We look among 9 crystals that contain germanium for one whose volume per atom is 10.26 Å³, to within 0.60 Å³. Each candidate is calculated separately with PBEsol in VASP 6.6.1. The table lists the known mean atomic mass of each candidate.

```
candidate    structure  mean atomic mass (u)
Zr2GeO6           Immm                    39
GeSn3Se4        P4/mmm                    93
SiGe7             Amm2                    67
Pd2Ge         P6_3/mmc                    95
Sr5CaGeSnO2       Amm2                    70
ZrSiGe            F222                    64
MgZnGeSb2        P-6m2                    81
Li4InAgGe2        R-3m                    49
Li2CoGeO4         P2/m                    26
```

In earlier results for crystals that contain germanium, mean atomic mass and volume per atom mostly rise together: a higher mean atomic mass, a larger volume per atom. That tells us where to look.

Starting with ZrSiGe, we get a volume per atom of 16.91 Å³. Above target. Next is Zr2GeO6, with a lower mean atomic mass of 39 u. Result: 10.32 Å³. So Zr2GeO6 is the answer, with 10.32 Å³. We needed two runs.